**Finding the thickness of a film with (010) faces that gives Sr2CN2Cl2 (C2/m) a desired mean nearest-neighbour distance**

To find out which thickness of a film with (010) faces gives Sr2CN2Cl2 (C2/m) a mean nearest-neighbour distance of 2.087 Å, within 0.001 Å, we carry out a series of PET-OMat-S calculations in UPET. Calculations are available only at the following settings: 4.2, 6.3, 8.5 and 10.6 Å.

We begin at 4.2 Å and obtain 2.063 Å.

The opening run was placed at the edge of the range of settings. Its result fell short of the target, which leaves only the settings on one side to explore. Moving to 8.5 Å gives 2.090 Å.

The target lies between the results at 4.2 Å and 8.5 Å, so we try 6.3 Å, which lies between them. It gives 2.087 Å.

That is close enough to the target of 2.087 Å, and the search stops.